We look for the share of Se replaced by S at which the density of ZrSn3Se8 (P-3m1) equals 4.3 g/cm³, allowing a tolerance of 0.1 g/cm³. The answer comes from calculations with PBE+D3(BJ) in GPAW 26.7.0. Keep in mind that runs exist only for 0, 12.5, 62.5, 75 and 100 %, so the answer must be one of these settings.

The first run, at 62.5 %, gives 5.0 g/cm³.

Too high so far. A second point is needed to see the direction, and the run at 12.5 % gives 5.7 g/cm³.

The value moved away from the target, so the next calculation goes the other way, to 75 %. The result is 4.8 g/cm³.

Since the last step helped but fell short, we move further, to 100 %, where the value is 4.4 g/cm³.

The run at 100 % gives 4.4 g/cm³, which meets the target. In total the search needed four runs.